We seek the pressure for which the calculated minimum direct gap of H17C20N2ClO4 (P1) equals 3.023 eV within 0.010 eV. All runs use optB88-vdW in VASP 6.6.1. The crystal structures were relaxed beforehand with rVV10. The setting can take only the values 0, 1.5, 3 and 4.5 GPa, and each run uses one of these.

Starting at 3 GPa, the calculation gives 2.955 eV.

The value is below the target. Since a single point gives no direction, a second run follows at 0 GPa. It gives 3.157 eV.

A linear estimate gives about 2.0 GPa. The next run uses the nearest available setting, 1.5 GPa, and yields 3.023 eV.

This meets the target of 3.023 eV within the tolerance. The search is complete.